Which of 8 crystals of space group Pnma has a minimum direct gap of 3.690 eV, within 0.070 eV? The minimum direct gap is calculated for one candidate at a time with rSCAN in VASP 6.6.1.

The candidates and their volume per atom, as found in earlier calculations, are as follows.

| candidate | volume per atom (Å³) |
|---|---|
| AlHO2 | 7.3 |
| TiO2 | 16.7 |
| YbH2 | 10.9 |
| GaHO2 | 8.2 |
| YHO2 | 11.9 |
| ScHO2 | 9.8 |
| TiSO5 | 13.6 |
| HfO2 | 9.7 |

Among crystals of space group Pnma, a larger volume per atom has mostly gone with a smaller minimum direct gap in earlier results, and the search uses this as a guide.

The search starts with YHO2, whose minimum direct gap comes out as 5.376 eV. That is too high, so a crystal with a larger volume per atom comes next: TiO2, whose volume per atom is 16.7 Å³. It gives 3.693 eV. This crystal is the one that was looked for, so the search ends after two runs.